The density of HfSiC2 (P-4m2) is to be brought to 7.35 g/cm³, within 0.02 g/cm³. The required biaxial strain in the (001) plane is found by runs with r2SCAN, done in VASP. Calculations can be carried out at -2, -1, 0, +1 and +2 %, and at no other settings.

The first run is made at -1 %. It gives 7.42 g/cm³.
+1 % is chosen next. The reason is that the current value is too high and stretching a crystal usually lowers its density. The run at +1 % gives 7.26 g/cm³.
By a linear estimate, about -0.1 % is needed. This is rounded to 0 %. There, 7.34 g/cm³ is obtained.
This is within the tolerance, and the search ends.